At which biaxial strain in the (10-10) plane does the volume per atom of Co4NiSi10 (R-3m) reach 12.43 Å³, within 0.03 Å³? We answer this with PET-OMat-S calculations in UPET 0.3.1. Only the settings -4.5, -3, -1.5 and 0 % can be computed, and the search is restricted to them.

At 0 %, the first result is 12.86 Å³. So far the result is too high. It is known that stretching a crystal usually gives it more volume. This points to -3 % as the next setting, which yields 12.51 Å³. Since the last step fell short, we go on to -4.5 %, which returns 12.37 Å³. No setting meets the tolerance. The target of 12.43 Å³ lies between the results for -4.5 % and -3 %, which are neighbouring settings, but neither is close enough. The nearer one is -4.5 %, with 12.37 Å³. A straight line between the two results reaches the target at about -3.9 %.